Finding the biaxial strain in the (0001) plane that gives WMoSe3S (P3m1) a target band gap

We look for the biaxial strain in the (0001) plane at which WMoSe3S (P3m1) has a band gap of 0.539 eV, within 0.010 eV, and run vdW-DF-C09 calculations in SIESTA 5.4.2 to find it. The calculations start from structures already relaxed with PBE+D3(BJ). Runs exist only at the following settings: -3, -1.5, 0, +1.5 and +3 %.

Starting at 0 %, the calculation gives 0.477 eV. That is too low, and one run does not show which way to go, so a second run follows at −3 %. It gives 0.541 eV. That matches the target of 0.539 eV within the tolerance, and the search ends after two runs. Interpolated between the runs, exactly 0.539 eV corresponds to about −2.91 %.